For Ti2O (CdI2 type), we want the pressure at which its lattice parameter c equals 4.888 Å within 0.002 Å. Runs with LAK in VASP 6.6.1 settle this. Only the settings 0, 2, 4 and 6 GPa were available for the calculations.

Starting with 0 GPa, we get 4.903 Å. The value so far is too high. Since pressure usually shortens the lattice parameters, the next setting should lie on the side that corrects this, so we try 2 GPa, which gives 4.887 Å. That is close enough to the target of 4.888 Å, and the search stops after two runs. Interpolation between the runs puts the point of exactly 4.888 Å at about 1.87 GPa.